We want a crystal with a minimum direct gap of 3.797 eV, within 0.100 eV, from a list of 11 crystals of space group C2. Method: PBEsol, program: VASP 6.6.1, one candidate per run.

Known mean atomic mass values for the candidates:

```
candidate     mean atomic mass (u)
MgZn4CdTe6                    97.0
LaLuTa2O8                     67.0
CaZn2O3                       36.5
Zr2Se3S                       75.2
HfSi4GeO12                    30.9
YScTi2O7                      31.1
AlGaCu2Se2S2                  55.7
Cu2B2Te3S                     70.4
Al3In2As5                     68.5
AlIn3As2P2                    72.9
Ti2CO6                        22.6
```

Earlier results for crystals of space group C2 show that those with a higher mean atomic mass mostly have a smaller minimum direct gap, which helps pick the next candidate.

First candidate: HfSi4GeO12, with a minimum direct gap of 4.808 eV. Too high, so we chose AlGaCu2Se2S2, with a higher mean atomic mass of 55.7 u. It gives 0.885 eV. From a straight line through the last two results, we'd want a mean atomic mass near 37.3 u. CaZn2O3 comes nearest (36.5 u) and gives 1.648 eV. Below target. Next is YScTi2O7, with a lower mean atomic mass (31.1 u). Result: 3.833 eV. So this crystal is the one the search was after. Done after four runs.